We're looking among 12 crystals of four elements for one with an elastic constant C11 of 107.6 GPa, to within 9.0 GPa. We work through them one by one, using SevenNet-l3i5+D3(BJ) in SevenNet 0.13.0. The table below collects the mean nearest-neighbour distance of the candidates, as found in earlier calculations.

| candidate | mean nearest-neighbour distance (Å) |
|---|---|
| GaIn5Se5S (P3m1) | 2.6052 |
| NaTi2BiO6 (P4mm) | 1.9634 |
| Al4GaAs4P (I-4) | 2.4073 |
| Na2NbBiO6 (R3) | 2.0711 |
| CeZrS2O2 (R3m) | 2.3626 |
| Ga3In2SbAs4 (R3m) | 2.5375 |
| HfTiPb2O6 (Fm-3m) | 2.1553 |
| LaYNb2O8 (I-4) | 1.9825 |
| Zr2NiPtGe2 (P-4m2) | 2.5640 |
| LuNbSi2O8 (I-4m2) | 1.7177 |
| MgZn3HgS5 (R3m) | 2.3636 |
| Sr2TiMnO6 (P4/mmm) | 2.0862 |

Looking at earlier results for crystals of four elements, we see that a larger mean nearest-neighbour distance usually comes with a lower elastic constant C11. That tells us where to look. We start with Ga3In2SbAs4, and its elastic constant C11 comes out at 86.5 GPa. This is too low. A crystal with a smaller mean nearest-neighbour distance is next. This is Al4GaAs4P, with a mean nearest-neighbour distance of 2.4073 Å. It gives 111.8 GPa. That's within the tolerance of the target, so we have found our crystal.